### Solution: the biaxial strain in the (0001) plane needed for a given density of Zn3HgTe2Se2 (P3m1)

The task is to find the biaxial strain in the (0001) plane at which Zn3HgTe2Se2 (P3m1) has a density of 6.21 g/cm³, to within 0.02 g/cm³. The density is calculated with PBE in VASP. Keep in mind that the crystal can be computed at -3, -1.5, 0, +1.5 and +3 % only.

The first run, at 0 %, gives 5.95 g/cm³. The value so far is too low. Since stretching a crystal usually lowers its density, the next setting to try is −3 %, which gives 6.20 g/cm³. That result is close enough to 6.21 g/cm³, and the search stops after two runs.